The aim is to find the biaxial strain in its plane that brings the ionisation energy of Bi2S3 (single layer) to 7.221 eV, to within 0.007 eV. Calculations use PBE0@PBE in GPAW 26.7.0. The structures had been relaxed beforehand with r2SCAN. Any run has to use one of -2, -1, 0, +1 and +2 %.

Starting at 0 %, the calculation yields 7.165 eV.

This lies below the target. A second run at +1 % sets the direction and gives 7.205 eV.

Still short of the target, though in the right direction, we continue to +2 % and get 7.241 eV.

Closest to 7.221 eV is +1 %, with 7.205 eV, but it still lies outside the tolerance, as does its neighbour in the pair +1 % and +2 %. The target lies between their results. Drawing a straight line between them, it would be met at about +1.4 %.